At which thickness of a film with (11-20) faces does the band gap of CdZnS2 (R3m) reach 2.6 eV, within 0.1 eV? PBEsol calculations in Quantum ESPRESSO answer this. The accessible settings are limited to 3.9, 5.9, 7.9 and 9.8 Å.

The first run, at 9.8 Å, gives 1.9 eV. Since the first run sat at the edge of the available settings and fell short of the target, the search can move in one direction only. 7.9 Å comes next and yields 2.0 eV. The direction was right, the step too small. At 5.9 Å, further along, the value is 2.2 eV. The last step went the right way but not far enough. The next run, further on at 3.9 Å, gives 2.5 eV. That result meets the target of 2.6 eV within the tolerance. The search stops after four runs.